Tuning the volume per atom of GaCo (CsCl type) by pressure

The task is to locate the pressure for which the volume per atom of GaCo (CsCl type) equals 11.4 Å³, with a tolerance of 0.1 Å³. All runs use vdW-DF3-opt2 in Quantum ESPRESSO. Runs can be carried out at 0, 5, 10, 15 and 20 GPa, and at no other settings.

For the first run, at 0 GPa, the value obtained is 11.6 Å³.

Given that pressure lowers the volume per atom, and that the present value is too high, the setting 5 GPa follows. Its result is 11.3 Å³.

This lies within the tolerance, and the search ends.

An interpolation between the calculated points places exactly 11.4 Å³ at about 3.33 GPa.